**Zr2TeSe2S (P3m1): adjusting strain along [1-100] under uniaxial stress to reach a required volume per atom**

At which strain along [1-100] under uniaxial stress does the volume per atom of Zr2TeSe2S (P3m1) reach 24.877 Å³, within 0.010 Å³? This is answered by calculations with PBE+D3(BJ) in the unnamed plane-wave code. Runs can be carried out at -2, -1, 0, +1 and +2 %, and at no other setting.

The search starts at 0 %. The result there is 24.699 Å³. The current value is too low, and stretching a crystal usually gives it more volume. Accordingly, +1 % is chosen next. It gives 24.777 Å³. The last two results, joined by a straight line, meet the target at about +2.3 %. At +2 %, the available setting closest to this, the result is 24.871 Å³. This is within the tolerance, so the search ends.